Finding a crystal with a given elastic constant C33 among crystals of space group R3m that contain selenium

We have 14 crystals of space group R3m that contain selenium and want the one with an elastic constant C33 of 97.5 GPa, allowing 3.0 GPa. The elastic constant C33 is calculated with PET-OMAD-S in UPET 0.3.1 for one candidate at a time.

From earlier calculations we already know the formation energy of every candidate. Here they are:

| candidate | formation energy (eV/atom) |
|---|---|
| AgSbTeSe | -0.13 |
| Cd5Te4Se | -0.41 |
| ZnCdSe2 | -0.60 |
| Ge4Te3Se | -0.13 |
| Sn2Pb5Se2S5 | -0.52 |
| Zn8Hg2Te4SeS5 | -0.49 |
| Mg4SnTe4Se | -0.77 |
| Mg2Zn3SeS4 | -1.02 |
| Mg2Zn3Te3Se2 | -0.68 |
| Zn2Cd3Se2S3 | -0.65 |
| Hg5Te3Se2 | -0.15 |
| Ge4SnTe2Se3 | -0.21 |
| Sn4Se3S5 | -0.40 |
| Hg4Te3Se | -0.14 |

Earlier results for crystals of space group R3m that contain selenium show that those with a higher formation energy mostly have a lower elastic constant C33. We use this to guide the choice.

1. Our first run is for Cd5Te4Se, which gives 68.5 GPa.
2. The value is too low, so we choose Mg4SnTe4Se, which has a lower formation energy of -0.77 eV/atom. The calculation gives 84.0 GPa.
3. Too low. Next is Mg2Zn3SeS4, whose formation energy is lower, at -1.02 eV/atom. Its result is 112.9 GPa.

This is where the search stops without a match. Going by the results so far and the rule we used to pick candidates, the crystal we want should have a formation energy between -1.02 eV/atom and -0.77 eV/atom. None of the untried candidates falls in that window. The closest we got was Mg4SnTe4Se, with 84.0 GPa.